Which biaxial strain in the (001) plane gives SnPbTeS (Pmm2) the wanted volume per atom

The question here is which biaxial strain in the (001) plane brings the volume per atom of SnPbTeS (Pmm2) to 29.17 Å³, within 0.03 Å³. I ran LDA in GPAW to find it. The available runs cover -1, -0.5, 0, +0.5 and +1 % and nothing in between.

The run at 0 % comes out at 28.82 Å³.

At this point the value was too low, and it is known that stretching a crystal usually gives it more volume. Following that, I tried +0.5 %, which gave 28.98 Å³.

A linear estimate gives about +1.09 %. The nearest available setting is +1 %, and there the value is 29.15 Å³.

That is close enough, so no further runs were needed.